For CaMoO3 (cubic perovskite), the pressure is varied until the density comes to 5.207 g/cm³ within 0.030 g/cm³. Method: PW91, program: GPAW 26.7.0. The available settings are limited to 0, 3, 6 and 12 GPa.

A first run at 0 GPa gives 4.970 g/cm³. The value so far is too low. Since pressure raises the density, the next setting was taken on the side this indicates: 6 GPa, which gave 5.121 g/cm³. A straight line through the last two runs reaches the target at about 9.4 GPa. The nearest available setting, 12 GPa, gives 5.260 g/cm³. The search ends without a match. 6 GPa and 12 GPa are adjacent settings whose results bracket the target of 5.207 g/cm³, yet both fall outside the tolerance. 12 GPa comes closest, at 5.260 g/cm³. Linear interpolation between them gives about 9.7 GPa for the target.